Which share of Ta replaced by Nb gives Ta2O5 (Pbam) the wanted band gap

At what share of Ta replaced by Nb does the band gap of Ta2O5 (Pbam) come to 2.50 eV within 0.02 eV? I determined this with revPBE calculations in VASP. The geometries come from an earlier relaxation with PBE. The available runs cover 0, 25, 50, 75 and 100 % and nothing in between.

My first calculation is at 75 %. It gives 2.60 eV. The result lies above the target. I do not yet know which way to go, so I try 50 %, which gives 2.73 eV. The linear estimate from the last two points is 94 %. I take 100 % as the nearest available setting. It gives 2.51 eV. This result meets the target within the tolerance, and three runs were enough.